**Searching crystals of four elements for a given density**

Let's find a crystal among 13 crystals of four elements whose density is 3.43 g/cm³, within 0.30 g/cm³. We run UPET with PET-OMAD-S on one candidate at a time.

For every candidate we already know the mean atomic mass, listed below.

```
candidate	mean atomic mass (u)
Li4Au2SnPb (R3m)	93.5
Al4Ga3In3Sb10 (Pm)	94.0
YScAlN3 (P2/c)	33.8
B4SbAs2P (Pmm2)	43.2
SiGePbN4 (I2_12_12_1)	52.0
YScGaN3 (P3m1)	40.9
SrScB4C4 (P4/m)	22.4
Bi2Sb2P3Cl3 (Cm)	86.1
CaMg2AsN (P4/mmm)	35.5
Tl2Pt10AsP (Pmmm)	176.1
Ni2Ir3RuSi3 (P3m1)	97.7
Hf2Ti2CN3 (Pmm2)	63.3
Sc3GaIn4N8 (P3m1)	48.5
```

Earlier results for crystals of four elements show that those with a higher mean atomic mass mostly have a higher density, and we use this to guide the choice.

Our first choice is Li4Au2SnPb, and we get 8.96 g/cm³.

The result exceeds the target, so a lower mean atomic mass is needed. CaMg2AsN has 35.5 u and gives 3.49 g/cm³.

This is the crystal we were looking for, so the search ends here.